# Uniaxial stress of Sr2ZrSnO6 (I4/m) as a function of strain along [001] under uniaxial stress

For Sr2ZrSnO6 (I4/m), the strain along [001] under uniaxial stress is varied until the uniaxial stress lies within 0.50 GPa of -5.16 GPa. The uniaxial stress at each setting is calculated with LDA in SIESTA. Runs are available only at -1.6, -0.8, +0.8 and +1.6 %.

Run 1 at -0.8 %: -2.43 GPa. The result so far is too high. Since more stretching needs more tensile stress, the next run uses -1.6 %, which gives -5.09 GPa. The value falls inside the tolerance, and the search ends here.